## Target change in volume per atom search across point defects in crystals that contain sulfur

Which of 9 point defects in crystals that contain sulfur reaches a change in volume per atom of −5.27 %, within 0.20 %? We compute candidates one by one using MACE-MPA-0 in MACE.

The table lists the distance to the site's neighbours of every candidate, taken from earlier calculations.

| candidate | crystal structure | defect | mean distance to neighbours (Å) |
|---|---|---|---|
| Rb2GeS3 | C2/m | 16.7% N | 1.74 |
| LiScS2 | P3m1 | As-doped, cell of 36 atoms | 2.62 |
| KLaSiS4 | P2_1/m | 12.5% Cl | 2.39 |
| Zn3Cd5Se4S4 | Cm | 20% Ga | 2.46 |
| AlGaCdS4 | P2 | Sb-doped, cell of 28 atoms | 2.73 |
| Cu2HgSiS4 | Pmn2_1 | In-doped, cell of 32 atoms | 2.58 |
| TaAgS3 | Cmcm | Mo-doped, cell of 30 atoms | 2.54 |
| Ag3SbS3 | R3c | Mg-doped, cell of 28 atoms | 2.38 |
| BeAg2SnS4 | I-4 | In-doped, cell of 32 atoms | 2.50 |

For point defects in crystals that contain sulfur, earlier results link a larger distance to the site's neighbours to a larger change in volume per atom in most cases. That guides which candidate comes next.

We start with In-doped BeAg2SnS4 and get −0.02 %. That is too high, so we move to a crystal with a smaller distance to the site's neighbours: Rb2GeS3 with 16.7% N, at 1.74 Å. It gives −5.35 %. This is the crystal we want, and the search ends.